I want to find the thickness of a film with (001) faces at which CO2 (P4_12_12) has a mean nearest-neighbour distance of 1.353 Å, within 0.003 Å. For this I use PBE in the unnamed code. Keep in mind that the only settings I am able to compute are 4.2, 8.5, 12.7 and 16.9 Å.

At 8.5 Å I obtain 1.332 Å. The value is too low. With only one run I cannot yet tell in which direction to move, so I make a second run at 12.7 Å, which gives 1.347 Å.

The value moved towards the target without reaching it, so I go further, to 16.9 Å. It gives 1.354 Å. That is within the tolerance, so I stop here.